### Selecting from crystals that contain lead by band gap

Target: band gap of 2.27 eV ± 0.10 eV among 14 crystals that contain lead. Candidates are calculated one by one with SCAN+rVV10 in VASP.

The candidates and their formation energies, as found in earlier calculations, are as follows.

| candidate | structure | formation energy (eV/atom) |
|---|---|---|
| PbO2 | rutile | −0.968 |
| PbF3 | Fm-3m | −2.191 |
| PbS | rock salt | −0.624 |
| SiSnPb2P4 | I-4 | 0.080 |
| PbS2 | I4/mcm | −0.413 |
| AlPbP | P3m1 | −0.257 |
| PbO | Pbcm | −1.211 |
| CaSn2PbO6 | P4/mmm | −1.994 |
| Pb2SeS | R-3m | −0.590 |
| PbSe2 | Pbcn | −0.260 |
| PbSe | CsCl type | −0.311 |
| CoSnPb | Ima2 | 0.232 |
| Ba4PbO5 | I4/m | −2.537 |
| CdSnPb2Se4 | R3m | −0.512 |

Among crystals that contain lead, a higher formation energy has mostly gone with a smaller band gap in earlier results. The search uses this to pick candidates.

1. The first candidate is CaSn2PbO6. Its band gap comes out as 2.43 eV.
2. The result is too high. Moving to a higher formation energy, PbO at −1.211 eV/atom gives 2.18 eV.

This crystal is the one that was looked for, and the search ends.